Which of these 12 crystals that contain chlorine has a bulk modulus of 15.45 GPa, within 3.00 GPa? We calculate the bulk modulus one candidate at a time with PET-OMat-S in UPET.

From previous calculations we know the volume per atom for every candidate. Here they are:

```
candidate	structure	volume per atom (Å³)
Ni2Sb2PCl	P2_1	18.3
Na2BrCl	P4/mmm	25.4
Cu6TeSCl2	C2	18.4
Co2PCl	P-4m2	14.7
CoNiPCl	P3m1	15.6
Rb2GaTlCl6	P4/mmm	31.5
Ce2Br3Cl3	Pm	29.2
La3In4Cl	I4/mcm	28.5
MgCl2	P6_3/mmc	26.5
Ni3NCl3	Pm-3m	13.8
Na3LiBr3Cl	R3m	31.9
CsRbNi2Cl6	P-6m2	26.8
```

Previous calculations on crystals that contain chlorine show a pattern: where the volume per atom is larger, the bulk modulus is mostly lower. This steers our choice. Our first calculation, for Cu6TeSCl2, gives 63.42 GPa. The result is above the target, so the next pick has a larger volume per atom. That is Ce2Br3Cl3, with 29.2 Å³, and it gives 26.49 GPa. That is too high, so we moved to a crystal with a larger volume per atom: Na3LiBr3Cl, at 31.9 Å³. It gives 15.63 GPa. So this is the crystal we were looking for, and the search ends after three runs.